The task is to find the share of Cd replaced by Mg at which CdF2 (fluorite) has a density of 4.320 g/cm³, to within 0.100 g/cm³. Calculations with PBEsol, run in VASP, are used for this. The setting can take only the values 0, 25, 50, 75 and 100 %, and each run uses one of these.

We begin at 25 %, which yields 5.757 g/cm³. The value is too high. To learn which way it moves, a second run is made at 0 %, and the result is 6.358 g/cm³.

A straight line through the last two points puts the target near 85 %. We run at 75 %, the nearest available setting, and obtain 4.312 g/cm³. The target is reached within the tolerance after three runs, and the search ends here.